Using r2SCAN in VASP 6.6.1, we searched for the biaxial strain in the (100) plane giving a density of 11.539 g/cm³ for TaP (I4_1md), to within 0.040 g/cm³. Runs were possible only at -3, -1.5, 0, +1.5 and +3 %.

The first run, at 0 %, gave 11.165 g/cm³.

The result so far was too low. It is known that stretching a crystal usually lowers its density, so -1.5 % was chosen next and gave 11.358 g/cm³.

From a straight line through the last two points, the target lay at about -2.9 %. The run at -3 %, the nearest setting, gave 11.552 g/cm³.

The value was within the tolerance, which ended the search.